The aim was to find which of 11 crystals that contain germanium had a minimum direct gap of 0.749 eV, within 0.100 eV. The minimum direct gap was calculated for one candidate at a time with PBE in CP2K. The structures used here came from an earlier relaxation with r2SCAN.

For all candidates the mean atomic mass was known in advance:

```
candidate         mean atomic mass (u)
Si3Ge (Cmcm)                     39.22
SiGe3O8 (P2)                     31.16
GeSiC2 (R3m)                     31.18
TiGeO4 (P-42_1m)                 30.75
SiGeO4 (I4_1md)                  27.45
SiGeO4 (Fmmm)                    27.45
SiGe (P6_3mc)                    50.36
Si2Ge3Sn (I-4m2)                 65.46
HfTi2GeO8 (Pmm2)                 39.57
Ca2CdGeO5 (Pmm2)                 38.35
MgCdGePbO6 (R3)                  51.25
```

For crystals that contain germanium, a higher mean atomic mass had mostly gone with a smaller minimum direct gap in earlier results, and this was used to decide which candidate to try.

The first candidate was SiGe, with a minimum direct gap of 0.325 eV. Too low, so the search moved to a lower mean atomic mass, choosing Si3Ge at 39.22 u. It gave 0.743 eV. This was the crystal that was sought, and the search stopped after two runs.